We look for the pressure that brings the band gap of Zn2Sn3O8 (C2/m) to 1.310 eV (tolerance 0.007 eV), calculating with PBE+D3(BJ) in CP2K. Calculations can be done at 0, 1.5, 3 and 4.5 GPa and at no other setting.

We start at 0 GPa and get 1.165 eV. Too low on the first run, at the edge of the range. Only one direction is left to search. With 1.5 GPa, the result is 1.216 eV. The linear estimate from the last two runs is about 4.3 GPa. The closest available setting is 4.5 GPa, and it gives 1.307 eV. This meets the target, and we stop.